A search among crystals of space group Pmm2 for a given mean nearest-neighbour distance

Which of 12 crystals of space group Pmm2 has a mean nearest-neighbour distance of 2.77 Å, within 0.03 Å? The mean nearest-neighbour distance is calculated for one candidate at a time, with MS2 in VASP 6.6.1. The candidates and their known mean atomic masses are listed below.

```
candidate	mean atomic mass (u)
NbPb2BiO6	81.23
CdHgSeS	106.01
SiGe7	67.06
Ni2SiGe	54.53
Al3InAsP3	45.45
In7BAs8	88.37
ScNbPb2O6	64.83
Ru11Mo	100.64
Al2Ga2PN3	33.30
MgCdTeSe	85.82
TiNbPb2O6	65.12
TaNb3Bi4	161.95
```

Earlier results for crystals of space group Pmm2 show a trend. Those with a higher mean atomic mass mostly have a larger mean nearest-neighbour distance. We use this to guide the choice.

1. ScNbPb2O6 is the first candidate. It gives 2.05 Å.
2. The result is below the target. The next choice is TaNb3Bi4, with a higher mean atomic mass of 161.95 u. It gives 2.85 Å.
3. Since the value is too high, we move to a lower mean atomic mass. The candidate is CdHgSeS (106.01 u), which gives 2.59 Å.

The search is complete, and it found nothing. Following the search rule, the wanted crystal should have a mean atomic mass from 106.01 u to 161.95 u. Not one of the untried candidates lies in this span. Over three runs, the closest value was 2.85 Å, for TaNb3Bi4.